Worked exercise: from a list of 16 crystals of three elements, identify one with a mean nearest-neighbour distance of 2.124 Å, give or take 0.030 Å. The calculations use LAK in VASP and are done one by one. The mean atomic mass of each candidate is already known and is given in the table below.

```
candidate	mean atomic mass (u)
LiCuPd (Imma)	59
Ga2BP3 (I-4m2)	41
TaWC (P3m1)	126
LaAlO3 (R-3c)	43
Li2BrCl (P4/mmm)	32
CoIr2Sn3 (Cmmm)	133
TiTaW2 (P-3m1)	149
TiMoN2 (P-3m1)	43
V2InC (P6_3/mmc)	57
SiGeSn2 (R3m)	85
CrAlMo (I4mm)	58
MgSiN2 (I-42d)	20
CaCu2Ge2 (I4/mmm)	62
Mg3ZnO4 (Pm-3m)	25
GeSb2S4 (R-3m)	63
HgPbSe2 (R-3m)	141
```

Among crystals of three elements, a higher mean atomic mass has mostly gone with a larger mean nearest-neighbour distance in earlier results, and this guides which candidate to try.

The first candidate is SiGeSn2, whose mean nearest-neighbour distance comes out at 2.640 Å. To bring the value down, we move to MgSiN2, whose mean atomic mass of 20 u is lower. Its result is 1.838 Å. To bring the value up, we move to CrAlMo, whose mean atomic mass of 58 u is higher. Its result is 2.582 Å. The straight line through the last pair of results reaches the target at a mean atomic mass of about 35 u. We therefore take Li2BrCl, whose mean atomic mass is 32 u, and find 2.665 Å. Contrary to the rule of thumb, Li2BrCl takes us further from the target. Clearly the mean atomic mass does not settle the matter alone, and we continue. Since the value is too high, we choose Mg3ZnO4, with a lower mean atomic mass of 25 u, and obtain 2.119 Å. This is the crystal we were looking for, so the search ends here.